We search 13 crystals that contain silicon for a minimum direct gap of 4.87 eV within 0.20 eV, running PBE in VASP 6.6.1 for one candidate after another. Known values of mean nearest-neighbour distance from earlier calculations are collected here for all candidates.

| candidate | mean nearest-neighbour distance (Å) |
|---|---|
| HfSi2N4 (Pm) | 1.7968 |
| ZrSiO4 (P6_3mc) | 1.6886 |
| ZrSi3O8 (R3m) | 1.6477 |
| Mg2SiSnO6 (Cm) | 1.8840 |
| HfSi3GeSnN8 (Pm) | 1.8090 |
| ZnSiO3 (R-3) | 1.8341 |
| Y3Si6N11 (P4bm) | 1.8216 |
| Si2GeSnO8 (Cmm2) | 1.8294 |
| Si2Sn (C2/m) | 2.4429 |
| In2SiO5 (Pnma) | 1.8055 |
| SiO2 (P3_121) | 1.6255 |
| Si2GePbO8 (P3) | 1.6741 |
| ZnCdSiO4 (Pmma) | 1.8897 |

Among crystals that contain silicon, a larger mean nearest-neighbour distance has mostly gone with a smaller minimum direct gap in earlier results. The search uses this to pick candidates.

The search begins with ZnSiO3, whose minimum direct gap is 3.82 eV. Too low. The next candidate, ZrSiO4, has a smaller mean nearest-neighbour distance of 1.6886 Å and gives 4.89 eV. It is the crystal that was looked for, found after two runs.